Searching among crystals of space group I4/mmm for a given density of states near the Fermi level

The search concerns 12 crystals of space group I4/mmm, and the goal is a density of states near the Fermi level of 1.01 states/eV per atom, within 0.04 states/eV per atom. With vdW-DF-C09 in SIESTA 5.4.2, the candidates are calculated one at a time. Before these calculations, all structures were relaxed with PBEsol.

Already available for all candidates is the mean atomic mass, listed in the following table.

```
candidate  mean atomic mass (u)
MnFe4                        56
Ni2Cu2Rh                     69
SrNi2Ge2                     70
NbNi3                        67
MnNi2Cu2                     60
Ti2VCN2                      31
Ni2Cu2Ru                     69
Ti2NbCN2                     38
CoNi2Cu2                     61
HfTi2CN2                     52
Fe4Co                        56
Fe4Ni                        56
```

Previous results for crystals of space group I4/mmm indicate that a higher mean atomic mass mostly comes with a higher density of states near the Fermi level. Candidates are chosen with this in mind.

The first candidate is Ni2Cu2Ru, whose density of states near the Fermi level comes out at 1.33 states/eV per atom.

The result lies above the target. The next candidate therefore has a lower mean atomic mass, namely MnNi2Cu2 at 60 u, and gives 1.22 states/eV per atom.

Above the target as it is, this result calls for a crystal with a lower mean atomic mass. The choice falls on MnFe4, with 56 u, which gives 1.02 states/eV per atom.

With this result inside the tolerance, the search among the crystals stops here.